**HfTa3C4 (C2/m): finding the biaxial strain in the (100) plane that gives a chosen volume per atom**

The question is which biaxial strain in the (100) plane gives HfTa3C4 (C2/m) a volume per atom of 11.63 Å³, to within 0.03 Å³. I answered it with PET-OMat-S calculations in UPET. Runs are only available at -2, -1, 0, +1 and +2 %.

First run at -1 %, result 11.36 Å³. The value is too low, and since stretching a crystal usually gives it more volume, the next run uses 0 %. It gives 11.50 Å³.

A straight line through the last two runs reaches the target at about +0.9 %. The nearest available setting is +1 %, which gives 11.65 Å³. That meets the target of 11.63 Å³ within the tolerance, so no further runs are needed.

For reference, here are all the runs in the order they were made.

```
strain (%)  volume per atom (Å³)
-1                         11.36
0                          11.50
1                          11.65
```